TiTaC2 (R3m): setting the mean nearest-neighbour distance by adjusting the biaxial strain in the (0001) plane

The aim was a mean nearest-neighbour distance of 2.057 Å for TiTaC2 (R3m), within 0.001 Å, by adjusting the biaxial strain in the (0001) plane. All runs were PBE calculations in VASP. Bear in mind that the only settings available for runs are -2, -1, 0, +1 and +2 %.

To begin with I did a run at 0 % and got 2.063 Å. So far the value had come out too high. As stretching a crystal usually moves its atoms apart, the sensible next step was -1 %, and that run gave 2.057 Å. That falls within the tolerance, so no further runs were needed.